The task is to find the shear strain between [001] and [100] at which the mean nearest-neighbour distance of BaPd2AsP (P4mm) reaches 2.6477 Å, within 0.0010 Å. This is answered by calculations with PET-OMat-S in UPET. Only the settings 0, +1.5, +3 and +4.5 % are available for the runs.

At +1.5 %, the first calculation yields 2.6631 Å. The result lies above the target, and one run alone does not indicate the direction of change. A second run at +3 % gives 2.6554 Å.

Drawing a straight line through the last two points puts the target near +4.5 %. The next run is therefore made at +4.5 %, the nearest available setting, and gives 2.6477 Å. The result agrees with the target of 2.6477 Å within the tolerance, so the search is complete after three runs.